Pressure as a handle on the mean nearest-neighbour distance of RuAs2 (Pnnm)

Here's the question: at which pressure does the mean nearest-neighbour distance of RuAs2 (Pnnm) reach 2.40 Å, to within 0.01 Å? We answer it with PBEsol calculations in VASP. The runs available to us cover 0, 4, 8 and 16 GPa, and nothing in between.

First we try 0 GPa, which gives 2.43 Å. Here is the reasoning. The value is too high, and pressure usually brings the atoms closer together. Following that, we pick 4 GPa and get 2.42 Å.

Right direction, but not far enough yet. Next is 8 GPa, further along, with 2.40 Å. That is within the tolerance, so we stop.